Out of 12 crystals of three elements, we want the one with a minimum direct gap of 1.820 eV, give or take 0.100 eV. Each candidate gets its own rev-vdW-DF2 run in VASP.

First, the mean nearest-neighbour distance of each candidate. These come from earlier calculations.

```
candidate  structure  mean nearest-neighbour distance (Å)
BiClO         P4/nmm                               2.5785
ZnGeO2          C2/m                               2.0446
AlGa2N3         Imm2                               1.9159
SiGe3O8         C2/m                               1.8349
FeC5O5          C2/c                               1.2156
Sc2SnTe4       I-4m2                               2.9060
Pb2AsI          Amm2                               2.9597
WO2F2           Cmcm                               1.8215
ZrSeS          P-3m1                               2.6084
GaSeBr7           Pc                               2.3699
MgSnO2            Pm                               2.0205
PbBi2Te4        R-3m                               3.1543
```

Earlier results on crystals of three elements tell us something. Mean nearest-neighbour distances and minimum direct gaps mostly move in opposite directions there. A larger mean nearest-neighbour distance points to a smaller minimum direct gap. That guides the search.

Start with ZrSeS. It comes out at 1.156 eV. Too low. So next we want a smaller mean nearest-neighbour distance. That's ZnGeO2, at 2.0446 Å. It gives 1.413 eV. Below target. Next is SiGe3O8, whose mean nearest-neighbour distance is smaller, at 1.8349 Å. We get 2.099 eV. Draw a straight line through the last two results. Target at a mean nearest-neighbour distance of about 1.9202 Å. So we take AlGa2N3, whose mean nearest-neighbour distance is 1.9159 Å. That gives 2.385 eV. The result for AlGa2N3 moved away from the target. That goes against the rule of thumb. So the mean nearest-neighbour distance isn't all that counts. We keep going. Since the result is above the target, the next candidate has a larger mean nearest-neighbour distance. The choice is MgSnO2 (2.0205 Å), which gives 1.819 eV. Good. This is the crystal we wanted.